Which biaxial strain in the (0001) plane brings the volume per atom of Li2NbBiO6 (R-3) to 11.74 Å³, within 0.02 Å³? Calculations with PBE in Quantum ESPRESSO can answer this. Please keep in mind that only 0, +0.75, +1.5 and +2.25 % can be computed. Intermediate settings are not accessible.

At 0 %, the calculation gives 11.60 Å³. Because stretching a crystal usually gives it more volume, and the current value is too low, the appropriate next step is +0.75 %. The run there gives 11.69 Å³. Linearly, the target would be reached at about +1.17 %. The nearest setting available is +1.5 %, and it yields 11.78 Å³. This concludes the search without success. The results for +0.75 % and +1.5 % lie on either side of the target of 11.74 Å³, and no setting exists between them, but both miss the tolerance. Closest is +1.5 %, which gives 11.78 Å³. Linear interpolation puts the target at approximately +1.17 %.

Below is a summary of every run mentioned above, listed in the order in which it was made.

| strain (%) | volume per atom (Å³) |
|---|---|
| 0 | 11.60 |
| 0.75 | 11.69 |
| 1.5 | 11.78 |